# Adjusting the strain along [0001] under uniaxial stress to reach a required volume per atom of AlN (wurtzite)

At which strain along [0001] under uniaxial stress does the volume per atom of AlN (wurtzite) come to 10.592 Å³, within 0.010 Å³? This was determined from PBEsol calculations in VASP. Only a fixed set of settings can be used for the runs, namely -2, -1, 0, +1 and +2 %.

Starting at 0 %, the result is 10.460 Å³. The value so far is too low. Since stretching a crystal usually gives it more volume, the next run uses +1 %, which gives 10.523 Å³. The linear estimate based on the last two points is about +2.1 %. Since +2 % is the nearest setting that can be used, it was run next and yields 10.588 Å³. The result is close enough to the target of 10.592 Å³, and three runs were needed in total.

All runs described above are listed below in the order in which they were carried out.

| strain (%) | volume per atom (Å³) |
|---|---|
| 0 | 10.460 |
| 1 | 10.523 |
| 2 | 10.588 |